Which of 11 crystals of space group P3m1 that contain selenium has a volume per atom of 30.6 Å³, within 0.3 Å³, is determined with r2SCAN+D4 in the unnamed code, the volume per atom being calculated for one candidate at a time.

The table below gives the mean atomic mass, which is known beforehand for each candidate.

| candidate | mean atomic mass (u) |
|---|---|
| Cd5HgTe4Se2 | 119.2 |
| Al4Se3S | 47.1 |
| Ga4Se3S | 68.5 |
| Zn4SeS3 | 54.6 |
| Al4TeSe2S | 53.2 |
| In4Se3S | 91.0 |
| BeCd5Te4Se2 | 103.3 |
| Ga2Ag2Se3S | 78.0 |
| Ga2In2Se3S | 79.8 |
| Mg3Zn2CdSe6 | 65.8 |
| MgZn4CdSe6 | 72.7 |

The choice is guided by earlier results for crystals of space group P3m1 that contain selenium, in which those with a higher mean atomic mass mostly have a larger volume per atom.

The first candidate is Zn4SeS3, for which a volume per atom of 20.1 Å³ is obtained. The result falls short of the target, and a candidate with a higher mean atomic mass is therefore chosen, namely BeCd5Te4Se2 (103.3 u). It yields 30.6 Å³. The target is met by this crystal, so no further candidates are examined.